Adjustment of the minimum direct gap of KF (rock salt) by variation of strain along [001] under uniaxial stress

At which strain along [001] under uniaxial stress does KF (rock salt) attain a minimum direct gap of 6.167 eV, within 0.006 eV? The question was addressed by a series of PBEsol calculations in Elk. Of all conceivable settings, runs are possible only at -2, -1, 0, +1 and +2 %.

The first run, at 0 %, gave 6.135 eV. As the result lies below the target and the trend is not yet known, a second point was calculated at +1 %, with the result 6.095 eV. A linear estimate from the last two results places the target near -0.8 %. The closest available setting is -1 %, which gave 6.154 eV.

The change was in the right direction but insufficient, and -2 % was therefore tried next, yielding 6.170 eV. This is within the tolerance of the target, and the search was ended after four runs. Interpolation between the runs indicates that exactly 6.167 eV would be reached at about -1.81 %.